Calculations with PBEsol, run in VASP 6.6.1, are used to find the strain along [0001] under uniaxial stress that gives Zn5SeS4 (R3m) a uniaxial stress of 1.1 GPa within 0.2 GPa. The available settings are limited to -2, -1, +1 and +2 %, and no runs can be made at other values.

The first run, at -2 %, gives -2.3 GPa.
As more stretching needs more tensile stress, and the present result is too low, the setting +1 % lies on the appropriate side. Its run gives 1.2 GPa.
This agrees with the target of 1.1 GPa within the tolerance. The search stops.